### Searching among crystals of four elements for a chosen effective hole mass

The aim is to find which of 13 crystals of four elements has an effective hole mass of 0.704 mₑ, within 0.080 mₑ. The effective hole mass is calculated with PBE in Quantum ESPRESSO, one candidate at a time.

For each candidate, the band gap has been computed before. The following table lists these values.

| candidate | band gap (eV) |
|---|---|
| VBi2PO8 (I-4) | 2.345 |
| ScAl2Ga2N5 (P1) | 1.922 |
| CsScHf2O6 (P4/mmm) | 1.732 |
| AlGaSbP (I2_12_12_1) | 0.422 |
| ScAlBr5Cl (P1) | 2.097 |
| ScGaCu2O4 (P-31m) | 1.449 |
| LaYTa2O8 (P1) | 3.003 |
| MgH2SeO5 (C2/c) | 3.461 |
| Mg2Zn2TeS3 (Pmm2) | 1.041 |
| Sc3AlGaN5 (Imm2) | 0.885 |
| YSc3InN5 (R3m) | 0.542 |
| ZrHfPb2O6 (I4mm) | 2.254 |
| MgZnCd2Te4 (Cm) | 0.994 |

Previous work on crystals of four elements indicates that a larger band gap usually accompanies a larger effective hole mass. This relation helps decide which candidate to try next.

We begin with VBi2PO8, for which the calculation gives 1.114 mₑ.

To bring the value down toward the target, we move to a smaller band gap with ScAl2Ga2N5, whose band gap is 1.922 eV. Its result is 0.575 mₑ.

A straight line through the last two results puts the target at a band gap of about 2.023 eV. Of the candidates left, ScAlBr5Cl (2.097 eV) comes nearest, and it gave 0.804 mₑ.

The closest that any computed crystal came was 0.804 mₑ, for ScAlBr5Cl. The earlier results and the search rule suggest that a crystal meeting the target of 0.704 mₑ would have a band gap between 1.922 eV and 2.097 eV. As no untried candidate lies between these two values, the search ends at this point with no crystal found.